## Matching a wanted net spin moment per atom within crystals of space group P2/m that contain platinum

Among 10 crystals of space group P2/m that contain platinum, we look for one with a net spin moment per atom of 1.462 μB, within 0.020 μB. Each candidate is calculated in turn with r2SCAN in VASP. The geometries come from an earlier relaxation with PBEsol.

The candidates and their densities of states near the Fermi level, as found in earlier calculations, are these:

```json
[
  {"candidate": "CoPd2Pt", "DOS within 0.2 eV of the Fermi level (states/eV per atom)": 1.0},
  {"candidate": "Co4PdPt2Ir", "DOS within 0.2 eV of the Fermi level (states/eV per atom)": 0.8},
  {"candidate": "CoNi2Pt", "DOS within 0.2 eV of the Fermi level (states/eV per atom)": 0.9},
  {"candidate": "FeCoNiPt", "DOS within 0.2 eV of the Fermi level (states/eV per atom)": 0.6},
  {"candidate": "Co4PdPt2Rh", "DOS within 0.2 eV of the Fermi level (states/eV per atom)": 0.8},
  {"candidate": "FeNiPtIr", "DOS within 0.2 eV of the Fermi level (states/eV per atom)": 0.7},
  {"candidate": "Co2PtRh", "DOS within 0.2 eV of the Fermi level (states/eV per atom)": 0.8},
  {"candidate": "Fe5Ni3Pt2", "DOS within 0.2 eV of the Fermi level (states/eV per atom)": 0.6},
  {"candidate": "FeNiPt2", "DOS within 0.2 eV of the Fermi level (states/eV per atom)": 0.7},
  {"candidate": "CoPt", "DOS within 0.2 eV of the Fermi level (states/eV per atom)": 0.8}
]
```

Previous work on crystals of space group P2/m that contain platinum shows that their densities of states near the Fermi level and net spin moments per atom mostly move in opposite directions, which guides the selection.

First comes FeNiPtIr, whose net spin moment per atom is 1.206 μB.

The last value is too low. A lower density of states near the Fermi level points to FeCoNiPt, at 0.6 states/eV per atom, which gives 1.471 μB.

This crystal is therefore the one sought, and the search ends after two runs.